**Finding the strain along [1-100] under uniaxial stress that gives BN (P6_3/mmc) a wanted band gap**

Question: what strain along [1-100] under uniaxial stress gives BN (P6_3/mmc) a band gap of 3.475 eV, within 0.007 eV? Runs at several settings with rev-vdW-DF2 in Quantum ESPRESSO answer it. Possible runs are restricted to the settings -0.8, 0, +0.8 and +1.6 %.

A first calculation at 0 % gives 3.523 eV.

Too high. One run alone does not tell which way to move, so a second run follows at +1.6 %, giving 3.456 eV.

Drawing a straight line through the last two points puts the target near +1.15 %. We run at +0.8 %, the closest setting, and get 3.490 eV.

No available setting meets the tolerance. The target 3.475 eV falls between the results of the neighbouring settings +0.8 % and +1.6 %. Of these, +0.8 % comes closest, at 3.490 eV. Drawing a straight line between the two results, the target would be reached at about +1.15 %.